### Selection by bulk modulus among crystals that contain barium

AM05 calculations in SIESTA 5.4.2, one candidate at a time, seek a bulk modulus of 73.6 GPa (within 6.0 GPa) among 11 crystals that contain barium. The table lists the formation energy of each candidate, as obtained in earlier calculations.

| candidate | structure | formation energy (eV/atom) |
|---|---|---|
| KBaI2Br | P4/mmm | −1.8783 |
| Ba2NbAlO6 | Fm-3m | −3.1525 |
| BaSr2Nb3O9 | P-3m1 | −3.0479 |
| BaNbO3 | cubic perovskite | −2.9691 |
| Ba6GeSnO2 | Fm-3m | −1.4927 |
| BaYO3 | Imma | −2.8362 |
| BaTiO3 | R3m | −3.2639 |
| Ba2ZrSnO6 | P4/mmm | −2.8508 |
| Ba2TaAlO6 | Fm-3m | −3.1134 |
| Ba2ScTaO6 | P4/mmm | −3.3561 |
| Ba2ZrHfO6 | P4/mmm | −3.4651 |

For crystals that contain barium, earlier results link a higher formation energy mostly to a lower bulk modulus. The search uses this to choose candidates.

The first candidate is Ba2TaAlO6, with a bulk modulus of 171.8 GPa. Too high, hence a higher formation energy. KBaI2Br, at −1.8783 eV/atom, gives 13.8 GPa. Too low, hence a lower formation energy. Ba2ZrSnO6, at −2.8508 eV/atom, gives 145.8 GPa. Too high. Next is BaYO3, whose formation energy is higher at −2.8362 eV/atom, giving 98.2 GPa. Formation energy of the wanted crystal, as inferred from the results and the search rule: between −2.8362 eV/atom and −1.8783 eV/atom. No untried candidate lies in this range, so the search stops here. The closest value, 98.2 GPa, belongs to BaYO3.